Target for this search: a strain normal to the plane of 0.67 % for AlGa2As3 (Imm2), within 0.10 %, set by choosing the biaxial strain in the (001) plane. The runs are done with PBE+D3(BJ) in CP2K 2026.2. At present, the calculations can be carried out at -1.6, -0.8, +0.8 and +1.6 % only.

A first run at +0.8 % comes out at -0.77 %. So far the result is too low. It is known that a crystal that is stretched in a plane usually gets thinner across it. Following this, the search moves to -0.8 % and obtains 0.70 %. Being within the tolerance, this result concludes the search. For exactly 0.67 %, the interpolated setting is about -0.767 %.